### In2S3 (R-3m): adjusting biaxial strain in the (0001) plane to reach a target strain normal to the plane

We look for the biaxial strain in the (0001) plane that brings the strain normal to the plane of In2S3 (R-3m) to 1.622 %, within 0.200 %, calculating each setting with LDA in CP2K 2026.2. We can only run the calculations at -1.5, -0.75, +0.75 and +1.5 %.

Run one is at +0.75 %. It gives −0.773 %.
Our value is too low, and a crystal that is stretched in a plane usually gets thinner across it. The search therefore moves to −1.5 %, where we get 1.508 %.
The value lies within the tolerance of the target, so no further runs are needed.